Share of Ni replaced by Fe as a handle on the net spin moment per atom of Ni (fcc)

Here's the question: at which share of Ni replaced by Fe does the net spin moment per atom of Ni (fcc) reach 0.609 μB, to within 0.060 μB? We answer it with LDA calculations in CP2K 2026.2. For the structures, we used ones already relaxed with PBEsol, a separate method from the one used here. The runs available to us cover 0, 25, 50 and 75 %, and nothing in between.

At 75 %, the first calculation comes out at 1.890 μB. Look at where we started: an end of the range, and the value was already too high. Only one direction is left, so we go to 25 %, which gives 1.196 μB.

The last step helped, but only partly, so we push on to 0 % and get 0.644 μB. So we are within the tolerance of the target and can stop here.